For Hf2CN (R-3m), the strain along [0001] under uniaxial stress is sought that gives a Fermi velocity of 8.97 ×10⁵ m/s, with a tolerance of 0.02 ×10⁵ m/s. All runs use LDA in VASP. The available settings are limited to 0, +1, +2 and +3 %, and each run uses one of these.

First setting: 0 %. Result: 9.18 ×10⁵ m/s. The first run used an end setting of the range and its result was too high, so only settings on one side remain. The next is +2 %, which gives 8.97 ×10⁵ m/s. With this result inside the tolerance, the search is concluded.